### Finding the shear strain between [110] and [001] at which Ca2SnPb3Sb2 (P-4m2) has the wanted mean nearest-neighbour distance

We want to find the shear strain between [110] and [001] at which the mean nearest-neighbour distance of Ca2SnPb3Sb2 (P-4m2) comes to 3.355 Å, to within 0.001 Å, using PET-OMAD-S calculations in UPET. The available settings are 0, +0.75, +1.5 and +2.25 %, and any answer must come from this list.

The first run, at 0 %, gives 3.365 Å.

The first run already used the setting at the end of the range, and its value came out too high. Only settings on one side remain, so the next run used +0.75 %, which gave 3.356 Å.

This lies close enough to the target value of 3.355 Å, so no further runs are needed.